## BaMn2Sb2 (I4/mmm): setting the transverse strain by strain along [110] under uniaxial stress

The question is which strain along [110] under uniaxial stress brings the transverse strain of BaMn2Sb2 (I4/mmm) to -0.3 %, within 0.1 %. Calculations with MACE-MPA-0 in MACE 0.3.16 answer it. The set of possible settings is limited to -2.4, -1.2, +1.2 and +2.4 %.

The first run, at -1.2 %, gives 0.4 %. The value so far is too high. It is known that a crystal that is stretched in one direction usually shrinks across it. This points to +1.2 %. The run there gave -0.4 %.

This is within the tolerance. The search ends. Between the runs, the value -0.3 % would fall at roughly +0.90 %.